# Screening crystals of space group P3m1 that contain nitrogen for a target minimum direct gap

The aim is to find, among 12 crystals of space group P3m1 that contain nitrogen, one with a minimum direct gap of 2.316 eV, within 0.100 eV. We calculate the minimum direct gap for one candidate at a time with LAK in VASP.

Here is the mean atomic mass of every candidate, known beforehand:

```
candidate	mean atomic mass (u)
ScGaInN3	45.25
AlBPN	20.69
GaIn3N4	58.78
Al2GaB3N6	20.01
YScInN3	48.45
YAlN2	35.98
ZnSiN2	30.37
GaAl3N4	25.84
Al5BN6	19.15
ScAlInN3	38.13
ScAlN2	24.99
AlIn2N3	49.77
```

In earlier results for crystals of space group P3m1 that contain nitrogen, the ones with a higher mean atomic mass have mostly had a smaller minimum direct gap. We use this to pick the next candidate. We start with GaIn3N4, which gives 0.471 eV. Too low. We move to a lower mean atomic mass and try ScGaInN3 (45.25 u), which gives 2.355 eV. So this is the crystal we were looking for.